## Reaching a wanted ionisation energy in Mg4Se3S (P-6m2): a scan of the thickness of a film with (11-20) faces

Using HSE06@PBE in GPAW, we search for the thickness of a film with (11-20) faces that gives Mg4Se3S (P-6m2) an ionisation energy of 5.924 eV, within 0.030 eV. The crystal structures had been relaxed with r2SCAN before these calculations. At settings other than 4.5, 6.7, 8.9 and 11.1 Å, no runs could be done.

We start at 6.7 Å, which gives 6.115 eV. Because the value is too high and one run gives no direction, a second calculation is done at 8.9 Å. The result is 6.051 eV. The direction was right, but the step was too small. A run further on, at 11.1 Å, gives 5.938 eV. The difference from the target is within the tolerance, and the search was complete after three runs.

All of these runs are collected in the following table in the order they were carried out.

```
thickness (Å)	ionisation energy (eV)
6.7	6.115
8.9	6.051
11.1	5.938
```